The question is which of 11 crystals that contain aluminium has an electronic permittivity of 2.17, within 0.30. The electronic permittivity is calculated with PBEsol in VASP, one candidate at a time.

The table below lists the candidates together with their band gap, taken from earlier calculations.

| candidate | band gap (eV) |
|---|---|
| Al4GaAs5 (Imm2) | 1.33 |
| AlGaInN3 (C2/m) | 1.38 |
| Rb2AlInSe4 (I-42m) | 2.10 |
| Al2O3 (Cmc2_1) | 4.16 |
| Al4As3P (R3m) | 1.27 |
| La2AlGaO6 (P4/mmm) | 3.36 |
| AlGaF6 (R-3) | 6.12 |
| CaAlPO (P6_3mc) | 2.24 |
| LuYAl2O6 (R32) | 5.30 |
| AlH3 (Fd-3m) | 2.96 |
| Al3InO4 (Amm2) | 2.15 |

Earlier results for crystals that contain aluminium show that those with a larger band gap mostly have a lower electronic permittivity, and this trend guided the choice.

Starting with AlGaInN3, the calculation gives an electronic permittivity of 7.68. This is too high, so a crystal with a larger band gap is taken next: LuYAl2O6, with a band gap of 5.30 eV. It gives 4.19. As the value is above the target, AlGaF6 is chosen next for its larger band gap of 6.12 eV, and it gives 2.15. This crystal is therefore the one that was sought, and the search ended there.